One at a time, candidates from 12 crystals that contain magnesium are calculated with AFQMC in the unnamed plane-wave code, until one shows a bulk modulus of 72.6 GPa within 5.0 GPa.

Earlier calculations give the mean nearest-neighbour distance of each candidate, as listed below.

| candidate | mean nearest-neighbour distance (Å) |
|---|---|
| MgTe (zinc blende) | 2.788 |
| MgS (zinc blende) | 2.446 |
| MgS (rock salt) | 2.593 |
| MgO (rock salt) | 2.105 |
| MgBeC (half-Heusler) | 2.132 |
| Mg2C (antifluorite) | 2.353 |
| MgSe (rock salt) | 2.725 |
| MgSe (zinc blende) | 2.567 |
| MgTe (rock salt) | 2.962 |
| MgO (zinc blende) | 1.980 |
| MgO (CsCl type) | 2.275 |
| MgTiO3 (cubic perovskite) | 2.059 |

In earlier results for crystals that contain magnesium, mean nearest-neighbour distance and bulk modulus have mostly moved in opposite directions, a larger mean nearest-neighbour distance going with a lower bulk modulus. This helps decide which candidate to try.

For the first candidate, MgS (rock salt), the result is 82.8 GPa. The result is above the target. The next candidate, MgSe (rock salt), has a larger mean nearest-neighbour distance of 2.725 Å and gives 70.1 GPa. This crystal is the one that was looked for, so the search ends after two runs.